Finding the share of Co replaced by Ni at which FeCo5 (P-6m2) attains a chosen density of states near the Fermi level

The aim here is to find at which share of Co replaced by Ni the density of states near the Fermi level of FeCo5 (P-6m2) comes to 1.194 states/eV per atom, within 0.004 states/eV per atom. I answer this with PBEsol calculations in the unnamed plane-wave code. Calculations can be carried out only at the following settings: 0, 2.22, 5 and 20 %.

My first run used 20 % and gave a value of 1.123 states/eV per atom.

My first run, at an end of the range of settings, fell short of the target. With every remaining setting on one side of it, I continued with 5 % and obtained 1.154 states/eV per atom.

I continued in the same direction to 2.22 %, as the last step had not gone far enough. This yielded 1.195 states/eV per atom.

This lies within the tolerance around the target of 1.194 states/eV per atom, so I ended the search after three runs.

From the runs performed, I estimate that exactly 1.194 states/eV per atom corresponds to about 2.29 %.